Calculations with PET-OMat-S, run in UPET, are used here to find which of 9 crystals that contain copper has an elastic constant C11 of 172.4 GPa, within a tolerance of 6.0 GPa, testing one candidate at a time. The table below gives the mean nearest-neighbour distance for each candidate, taken from earlier calculations.

```
candidate    structure  mean nearest-neighbour distance (Å)
SrCaCu2Sb2       P-3m1                                2.845
CuPt7            Fm-3m                                2.779
AlCu2Ir            R3m                                2.501
NiCuRhRu         F-43m                                2.561
Mn3Cu2PtSb3       P3m1                                2.651
Co3NiCu3Ag       P-6m2                                2.509
Co2Ni3Cu2          R3m                                2.478
GaCuS2          P4/mmm                                2.494
In2CuSn         P4/mmm                                2.977
```

Earlier results for crystals that contain copper show that those with a larger mean nearest-neighbour distance mostly have a lower elastic constant C11. This trend guides the choice among the candidates. Starting with Co2Ni3Cu2, we find an elastic constant C11 of 325.9 GPa. Too high, so we move to a larger mean nearest-neighbour distance. The choice is CuPt7, whose mean nearest-neighbour distance is 2.779 Å, and its result is 264.9 GPa. This is too high, so the next candidate should have a larger mean nearest-neighbour distance: In2CuSn, with 2.977 Å. It gives 72.7 GPa. Following a straight line through the latest pair of results gives a mean nearest-neighbour distance of about 2.874 Å. At 2.845 Å, SrCaCu2Sb2 is the closest candidate left, and it gives 121.4 GPa. So the search ends without finding the crystal it was looking for. Taken together, the earlier results and the search rule narrow the mean nearest-neighbour distance down to between 2.779 Å and 2.845 Å, a window that none of the remaining candidates enters. The nearest approach to the target of 172.4 GPa was made by SrCaCu2Sb2, with 121.4 GPa.